Calculations with SevenNet-0 in SevenNet are used to find, among 8 crystals that contain magnesium, one whose bulk modulus equals 18 GPa within 3 GPa. One candidate is calculated at a time. Values of formation energy from earlier calculations are available for all candidates and are shown here.

```
candidate	formation energy (eV/atom)
Li4Mg (C2/m)	-0.0203
Mg3Zn3Cd2O8 (Cm)	-1.7792
MgSiO3 (Ibam)	-2.8127
MgGeO3 (R32)	-2.1022
MgZn2CdS4 (P3m1)	-0.8952
MgCd4HgS6 (Cm)	-0.6777
KMgZn3AsO3 (Amm2)	-1.1524
MgZnSeS (P3m1)	-1.0258
```

The search draws on a tendency seen in earlier results for crystals that contain magnesium, where those with a higher formation energy mostly have a lower bulk modulus.

1. MgCd4HgS6 is taken first. Its bulk modulus comes out as 52 GPa.
2. To bring the result down, a crystal with a higher formation energy is chosen, namely Li4Mg at −0.0203 eV/atom, and it yields 18 GPa.

As the result falls within the tolerance, this crystal is the one the search was for.